# Dependence of the volume per atom of Li8GeO6 (P6_3cm) on strain along [1-100] under uniaxial stress

At which strain along [1-100] under uniaxial stress does the volume per atom of Li8GeO6 (P6_3cm) equal 9.330 Å³, within 0.005 Å³? The question is answered by PBEsol calculations in Quantum ESPRESSO. No settings other than -1, -0.5, 0, +0.5 and +1 % are accessible to calculation.

A first calculation at 0 % gives a value of 9.284 Å³.

At this stage the result was too low. It is known that stretching a crystal usually gives it more volume. Accordingly, the search moved to +0.5 %, where the calculated value was 9.308 Å³.

A linear estimate from the last two runs places the target near +0.96 %. The closest available setting is +1 %, which gives 9.331 Å³.

This result lies within the tolerance, and the search ended.